This example shows how to search 12 crystals of two elements for a Young's modulus of 80.0 GPa, to within 4.0 GPa, by calculating the Young's modulus of one candidate at a time with PBE+D3(BJ) in the unnamed code.

Earlier calculations give the volume per atom for every candidate, as shown here.

| candidate | structure | volume per atom (Å³) |
|---|---|---|
| VSe2 | CdI2 type | 18.77 |
| HfCl4 | P2/c | 27.68 |
| SeS2 | C2 | 23.67 |
| InS | C2/m | 22.98 |
| CdSe | wurtzite | 28.56 |
| ZnO | zinc blende | 12.04 |
| ZrTe2 | Pa-3 | 29.41 |
| InTe | R3m | 35.17 |
| PtSn2 | P-3m1 | 22.62 |
| In2O3 | Fdd2 | 12.49 |
| TiCl4 | P2/c | 25.12 |
| TiS2 | CdI2 type | 17.99 |

Among crystals of two elements, a larger volume per atom has mostly gone with a lower Young's modulus in earlier results, and this helps us decide what to try next.

Our first calculation is for TiCl4, and it gives 17.4 GPa. Since the value is too low, we look for a smaller volume per atom. In2O3 has 12.49 Å³, and its result is 147.1 GPa. If we draw a straight line through the last two results, the target falls at a volume per atom of roughly 19.02 Å³. The closest remaining candidate is VSe2 (18.77 Å³), which gives 81.3 GPa. The result is near enough to 80.0 GPa, and this crystal is the one we wanted.